Among 14 crystals that contain tantalum, a formation energy of -1.404 eV/atom, within 0.030 eV/atom, is sought. Each candidate is calculated in turn with PET-OMat-S in UPET. Values of the mean nearest-neighbour distance, taken from earlier calculations, are listed for all candidates.

```
candidate          mean nearest-neighbour distance (Å)
Ta4Nb3MoC6 (Pm)                                 2.1837
TaNbSi2 (Immm)                                  2.6019
TaIr5 (C2/m)                                    2.7469
Ti2TaN3 (R32)                                   2.1748
Ta7NbC2N2 (Pm)                                  2.1811
Ta2Ga3 (P4/m)                                   2.6701
TaNbV2Se8 (P-1)                                 2.5231
Ta2NbRu3 (P4/mmm)                               2.7071
TaSi (Amm2)                                     2.6677
ZrTa2C3 (P2_1/m)                                2.2520
TiTa2Si2 (P4/mbm)                               2.5247
Ta2CoMo (Heusler)                               2.7308
Hf2Ta3 (C2/m)                                   2.8780
TaAl5 (R32)                                     2.7692
```

The choice is guided by earlier results for crystals that contain tantalum: a larger mean nearest-neighbour distance usually comes with a higher formation energy.

1. First candidate: TaAl5. Its formation energy comes out as -0.165 eV/atom.
2. This is too high, so the next candidate has a smaller mean nearest-neighbour distance: Ti2TaN3, with 2.1748 Å. It gives -1.419 eV/atom.

That is close enough to the target, and this crystal is the one looked for.